The minimum direct gap of PtSn2SeS5 (Cm) should come to 1.249 eV, within 0.004 eV. The biaxial strain in the (100) plane that achieves this is sought with r2SCAN+rVV10 in VASP 6.6.1. The crystal structures were relaxed beforehand with PBE+D3(BJ). Runs are possible only at 0, +1, +2 and +3 %.

At 0 %, the first result is 1.335 eV. Already at an end of the range, the first run gave a value that is too high. That leaves settings on one side only. Next is +2 %, which gives 1.280 eV. A straight line through the last two runs reaches the target near +3.1 %. The nearest available setting is +3 %, which gives 1.248 eV. That is within the tolerance of the target, so the search ends.